At which shear strain between [001] and [110] does the mean nearest-neighbour distance of Ca (fcc) come to 3.8734 Å, within 0.0030 Å? This is answered with calculations in VASP, using PW91. We can run calculations at the following settings only: 0, +1.5, +3 and +4.5 %.

We begin with a run at +3 %. This gives 3.8534 Å.

This is too low. With one run, the right direction is unknown. The second run uses +1.5 %. Its result is 3.8740 Å. The result lies within the tolerance. The search took two runs in total.